Among 12 crystals that contain sulfur, I look for one with a minimum direct gap of 0.7 eV, allowing 0.1 eV either way. Each candidate is calculated separately with revPBE in VASP 6.6.1. The following list shows the mean atomic mass of all candidates, which is available before the search begins.

| candidate | mean atomic mass (u) |
|---|---|
| Mg4Te2SeS (P3m1) | 57.9 |
| CdPb3S4 (Pmmm) | 107.8 |
| Zn5SnS6 (P3m1) | 53.2 |
| Zn5CdS6 (P3m1) | 52.6 |
| Zn5PbS6 (P3m1) | 60.5 |
| MgPb2SeS2 (P3m1) | 97.0 |
| Zn5HgS6 (P3m1) | 60.0 |
| Cd2PbSe2S (P-3m1) | 103.7 |
| MgZn5S6 (P3m1) | 45.3 |
| Mg4TeS3 (Cm) | 40.1 |
| Mg2PbSe2S (P-3m1) | 74.3 |
| SnPb2SeS2 (P3m1) | 112.7 |

Among crystals that contain sulfur, a higher mean atomic mass mostly goes with a smaller minimum direct gap, as earlier results show. This tells me which candidate to try.

First I calculate Mg2PbSe2S, which gives 1.6 eV.

Since the value is too high, I choose a crystal with a higher mean atomic mass, namely SnPb2SeS2 at 112.7 u. Its result is 0.4 eV.

From the last two results, a straight line suggests a mean atomic mass near 103.1 u. I take Cd2PbSe2S, the nearest of those left at 103.7 u, and obtain 1.0 eV.

If I draw a straight line through the last two results, the target falls at a mean atomic mass of about 108.2 u. The closest remaining candidate is CdPb3S4, at 107.8 u, and it yields 0.5 eV.

Here the search comes to an end with no crystal found. Everything I have computed, read together with the rule I followed, points to a mean atomic mass between 103.7 u and 107.8 u. None of the candidates I have left untried lies there. The closest value came from CdPb3S4, with 0.5 eV.